We look for a crystal among 14 crystals of four elements with a minimum direct gap of 1.30 eV, to within 0.10 eV. Each candidate is calculated separately, using rev-vdW-DF2 in CP2K. We did not relax the structures with the same method: that step was done with PBEsol.

The table below lists the mean atomic mass of each candidate, which is already known.

```
candidate    structure  mean atomic mass (u)
Cu6MoSnS8           Pm                    53
Sr2TiSnO6        Fm-3m                    44
YScAlN3           P3m1                    34
BaTiB2O6           R-3                    30
ScAlGaN3          P3m1                    31
BaCaTi2O6       P4/mmm                    37
LuAlGa2S6           R3                    53
Ga2In3As2P3       Imm2                    73
Zn3CdHgS5          R3m                    67
Sc2AlInN4         P2/m                    36
YSc2Al2N5         Immm                    30
Ta2NbSbO10          Pm                    53
K2Al2Sb2O7       P-3m1                    38
YSc2InN4          P2/m                    44
```

Among crystals of four elements, a higher mean atomic mass has mostly gone with a smaller minimum direct gap in earlier results, and the search uses this to choose the next candidate. Our first calculation, for Sc2AlInN4, gives a minimum direct gap of 1.52 eV. Since the value is too high, we pick BaCaTi2O6, whose mean atomic mass is higher at 37 u. The calculation gives 2.08 eV. The result for BaCaTi2O6 does not follow the rule of thumb and moves away from the target. We keep in mind that the mean atomic mass is not the only factor and go on. Since the value is too high, we pick Sr2TiSnO6, whose mean atomic mass is higher at 44 u. The calculation gives 3.15 eV. Here the rule of thumb fails: the result for Sr2TiSnO6 lies further from the target. The mean atomic mass is only part of the picture, and the search continues. Since the value is too high, we pick Ga2In3As2P3, whose mean atomic mass is higher at 73 u. The calculation gives 0.23 eV. From a straight line through the last two points, the target should lie near a mean atomic mass of 62 u. Among the remaining candidates, Zn3CdHgS5 (67 u) is closest, and it yields 0.72 eV. Too low, so we choose a lower mean atomic mass. The next candidate is LuAlGa2S6 (53 u), which gives 1.30 eV. This crystal therefore meets the target of 1.30 eV, and the search is complete after six runs.